The question is which of 9 crystals of space group P6_3/mmc has a minimum direct gap of 2.55 eV, within 0.20 eV. We calculate the minimum direct gap one candidate at a time, with G0W0@PBE in VASP. The crystal structures were relaxed beforehand with r2SCAN.

The mean atomic mass is already known for each candidate, as listed below.

```
candidate  mean atomic mass (u)
K3Sb                         60
Li3As                        24
C                            12
NaS                          28
Li3P                         13
PbTe                        167
Li3N                          9
YAlO3                        33
Li3Sb                        36
```

For crystals of space group P6_3/mmc, earlier results suggest that where the mean atomic mass is higher, the minimum direct gap is mostly smaller. That points us toward the next candidate.

1. The first candidate is Li3P, and its minimum direct gap comes out as 3.00 eV.
2. The result exceeds the target. Next comes Li3As, with a higher mean atomic mass of 24 u, and it gives 2.69 eV.

This is the crystal we were looking for, and the search ends here.